The strain normal to the plane of Hf2Ta2NbC5 (R-3m) was to be brought to 1.3 %, within 0.1 %, by choice of the biaxial strain in the (0001) plane. The runs used PBEsol in VASP. Runs were possible only at the following settings: -2, -1, +1 and +2 %.

A first run at +2 % gave -1.3 %.

The result up to this point was too low, and a crystal that is stretched in a plane usually gets thinner across it. The search therefore went on with +1 %, which gave -0.6 %.

A straight line through the last two runs reached the target at about -1.7 %. The nearest setting available, -2 %, gave 1.3 %.

This was close enough to 1.3 %, and the search was closed after three runs.